Screening crystals of four elements by minimum direct gap

This memo tracks a search through 13 crystals of four elements for a minimum direct gap of 1.13 eV, within 0.10 eV. Each candidate is run separately with vdW-DF-cx in SIESTA. Before these calculations, the structures were relaxed with a different method, rev-vdW-DF2.

The table gives the mean atomic mass of each candidate, which is known in advance.

```
candidate,structure,mean atomic mass (u)
TiPtSe2S2,Cm,77.5
Pb3AsPO8,R3m,65.8
TaPb3PO8,R3m,74.0
WMoTe3Se,P3m1,123.6
GeSnSeS,Pm,75.6
GeBi2Sb2Te7,P-3m1,135.6
VPb3PO8,R3m,64.0
SnBiSbSe4,R3m,109.3
GeBiSbTe4,R3m,130.5
GaB3As2N2,Pmm2,35.0
W2Mo2Te7Se,P3m1,127.6
GeBi2Sb2I2,R-3m,141.1
PtSnSe2S2,Cm,89.3
```

Earlier work on crystals of four elements gives a useful rule of thumb: higher mean atomic mass, mostly smaller minimum direct gap. That is what steers the next pick. First up is TiPtSe2S2, with a minimum direct gap of 0.63 eV. Since the value is too low, we try VPb3PO8, which has a lower mean atomic mass of 64.0 u. Result: 3.16 eV. Above target, so on to GeSnSeS, where the mean atomic mass is higher (75.6 u). It gives 0.85 eV. Linear estimate from the last two results: a mean atomic mass of about 74.2 u. Among the candidates left, TaPb3PO8 is closest (74.0 u) and gives 2.84 eV. No hit this time. With a target of 1.13 eV and the rule we searched by, the mean atomic mass we need lies between 74.0 u and 75.6 u, and none of the untried candidates falls inside it. This is after four runs. The closest value on record is GeSnSeS's, 0.85 eV.